At which shear strain between [11-20] and [1-100] does the band gap of KNbO3 (R3m) reach 2.47 eV, within 0.01 eV? We answer this with r2SCAN+D3(BJ)-ATM calculations in the unnamed plane-wave code. You can only run the calculation at the following settings: 0, +1.5, +3 and +4.5 %.

Our first run is at 0 %. The result is 2.69 eV. Our first run sat at the end of the range of settings, and its value came out too high. Only settings on one side remain, so we try +1.5 % next, which gives 2.63 eV. From a straight line through the last two points, the target should lie near +5.5 %. The closest setting we can use is +4.5 %, and there the result is 2.47 eV. That meets the target of 2.47 eV within the tolerance, and the search ends.